Calculations with PBE in GPAW are performed on one candidate at a time to find which of 13 films with (11-20) faces has a net spin moment per atom of 1.622 μB, within 0.040 μB. The geometries used here had been obtained beforehand by relaxation with PBEsol.

As a starting point, the density of states near the Fermi level of each candidate, as determined in earlier calculations, is shown below.

\begin{tabular}{lrrr}
\hline
candidate & crystal structure & film & DOS within 0.2 eV of the Fermi level (states/eV per atom) \\
\hline
Fe2TeSe(11-20) & P-6m2 & 3.9 Å & 1.471 \\
FeCo3Pd2(11-20) & – & 8 Å, Fe at the surface & 1.063 \\
CoCuPt(11-20) & P3m1 & 5.3 Å & 1.004 \\
CoCu(11-20) & – & 7 Å, Co at the surface & 1.023 \\
CoCu2(11-20) & CdI2 type & 3.7 Å & 0.822 \\
CoRh(11-20) & R-3m & 3.9 Å & 1.704 \\
FeCo(11-20) & R-3m & 6.2 Å & 1.173 \\
CrPtTe2(11-20) & P-3m1 & 8.4 Å & 0.703 \\
VC(11-20) & WC type & 9.8 Å & 0.695 \\
CoAg(11-20) & – & 8 Å, Ag at the surface & 1.029 \\
Co3Pd2Pt(11-20) & – & 8 Å, Pt at the surface & 1.251 \\
FePd(11-20) & R-3m & 6.7 Å & 0.982 \\
Co3Ag2Pd(11-20) & – & 8 Å, Pd at the surface & 1.075 \\
\hline
\end{tabular}

The choice of candidates was guided by earlier results for films with (11-20) faces, according to which those with a higher density of states near the Fermi level mostly show a larger net spin moment per atom.

For CrPtTe2(11-20), the first crystal calculated, the net spin moment per atom comes out as 0.756 μB. The value is too low, and FeCo(11-20), having a higher density of states near the Fermi level of 1.173 states/eV per atom, is therefore examined. It gives 2.174 μB. A straight line through the last two results places the target at a density of states near the Fermi level of about 0.990 states/eV per atom. Of the remaining candidates, FePd(11-20) comes nearest (0.982 states/eV per atom) and gives 1.647 μB. This crystal meets the target within the tolerance and is thus the one being looked for.